**Screening crystals that contain oxygen by density**

There are 14 crystals that contain oxygen to choose from, and the aim is a density of 4.395 g/cm³, within 0.200 g/cm³. Each candidate's density is computed separately at the PBEsol level in VASP 6.6.1.

The mean atomic mass is already known for every candidate and is listed in the following table.

| candidate | mean atomic mass (u) |
|---|---|
| ZrNbNO3 (P2_1) | 41.02 |
| Sr2LaTaO6 (R-3) | 59.11 |
| LiNbO3 (R3) | 29.57 |
| BaTiFe2O6 (R3) | 39.29 |
| LaY3Te4O4 (C2) | 81.67 |
| Sc3AlCu2O8 (R-3m) | 29.78 |
| Al3InSn2O8 (Cm) | 40.08 |
| RbLiTa2O6 (Pmm2) | 55.03 |
| La2SnPbO6 (P4/mmm) | 69.97 |
| BaNaTa2O6 (P4/mmm) | 61.82 |
| K8TiPbO8 (P1) | 38.66 |
| SiSn2CO8 (Cmmm) | 33.79 |
| SnO2 (P1) | 50.24 |
| NaSr6LiIr2O12 (R32) | 51.46 |

For crystals that contain oxygen, previous results indicate that the density tends to be higher when the mean atomic mass is higher. This tendency informs which candidate is tried.

For SiSn2CO8, the first crystal calculated, the density is 5.114 g/cm³. As the result exceeds the target, the next candidate should have a lower mean atomic mass. LiNbO3, with 29.57 u, yields 4.322 g/cm³. This crystal therefore meets the requirement, and the search is complete.